At which strain along [0001] under uniaxial stress does the maximum zone-centre phonon frequency without LO shift of SiGe3 (P3m1) reach 396.7 cm⁻¹, within 0.6 cm⁻¹? I ran PBEsol calculations in VASP to find out. The settings we could run are -1.5, -1, -0.5 and 0 %. Nothing in between was computed.

Starting at 0 % gives 389.5 cm⁻¹. The value from the first run is too low, and that run used the end setting of the range. So the only settings worth trying are on the opposite side. With −0.5 % the result is 392.5 cm⁻¹. Drawing a straight line through the last two results puts the target near −1.20 %. I ran the nearest setting, −1 %, and got 395.6 cm⁻¹. Right direction, not far enough yet. Going on to −1.5 % gives 398.4 cm⁻¹. Neither −1.5 % nor −1 % gets within the tolerance, although the target of 396.7 cm⁻¹ lies between their results and the two settings are neighbours. Closest result: 395.6 cm⁻¹, from −1 %. By linear interpolation the target corresponds to about −1.20 %.